### Dependence of the band gap of Na2CO3 (C2/m) on the biaxial strain in the (010) plane and choice of a working point

We look for the biaxial strain in the (010) plane that brings the band gap of Na2CO3 (C2/m) to 4.51 eV within 0.02 eV, calculating with TPSS in Quantum ESPRESSO. Structural relaxation was not part of these runs. It had been done before, with r2SCAN. Within this protocol, a run can be made at each of -1, 0, +1 and +2 %, and at no setting outside this list.

We begin at 0 %, which yields 4.65 eV. Since the result is too high and the direction of change is not yet known, a second setting, −1 %, is tested. It gives 4.73 eV. A linear estimate from the last two points puts the target near +1.8 %, so the run is made at +2 %, the closest setting available, and gives 4.48 eV. With the target between the values at 0 % and +2 %, the next setting is +1 %, which lies between them. The result is 4.57 eV. The target of 4.51 eV is bracketed by the neighbouring settings +1 % and +2 %, but it is reached by neither of them within the tolerance. The smaller deviation belongs to +2 %, with 4.48 eV. Drawing a straight line between the two results, the target would lie at about +1.7 %.